Strain along [001] under uniaxial stress and the transverse strain of ZrHfTi2O8 (Pm)

At which strain along [001] under uniaxial stress does the transverse strain of ZrHfTi2O8 (Pm) reach -0.85 %, within 0.08 %? This is answered by calculations with MACE-MPA-0+D3(BJ) in MACE 0.3.16. The setting can take only the values -2, -1, +1 and +2 %, and each run uses one of these.

We begin at -2 %, which yields 0.83 %. The current value is too high, and a crystal that is stretched in one direction usually shrinks across it. Accordingly, +1 % is chosen next. It gives -0.43 %.

From a linear estimate based on the last two runs, the target should be reached at roughly +2.0 %. The nearest available setting is +2 %, so the next run is made there. It gives -0.85 %. This meets the target of -0.85 % within the tolerance. The search is complete.